The question was which of 15 crystals that contain arsenic had a minimum direct gap of 1.59 eV, within 0.05 eV. I calculated the minimum direct gap for one candidate at a time with r2SCAN in the unnamed code. Each candidate's mean atomic mass was known in advance and is given here.

```
candidate           mean atomic mass (u)
ZnSnAsP (R3m)                         72
Al6Sb3As2P (P31m)                     59
Ga2InAsP2 (Imm2)                      65
In2AsP (I-42d)                        84
AlGa2Sb2As (Imm2)                     81
Zr2BiAs3S12 (Pm)                      56
TlAsF6 (R-3)                          49
Al7Sb4As3 (Cm)                        64
Ga6AsN5 (P31m)                        47
B7Sb2As2P3 (R3m)                      40
Rb2As3 (Fmmm)                         79
Ca3HfAs2C (P-6m2)                     66
Al2Ga2As3P (P-4m2)                    56
Ga2InAs3 (I-4m2)                      80
AlGaIn2As4 (P-4m2)                    78
```

Among crystals that contain arsenic, earlier results showed mean atomic mass and minimum direct gap mostly moving in opposite directions: a higher mean atomic mass usually meant a smaller minimum direct gap. This guided the choice.

1. First I calculated ZnSnAsP. Its minimum direct gap was 0.24 eV.
2. Too low, so I moved to a lower mean atomic mass and tried Al2Ga2As3P, whose mean atomic mass is 56 u. The result was 1.61 eV.

With this crystal inside the tolerance, the search was complete after two runs.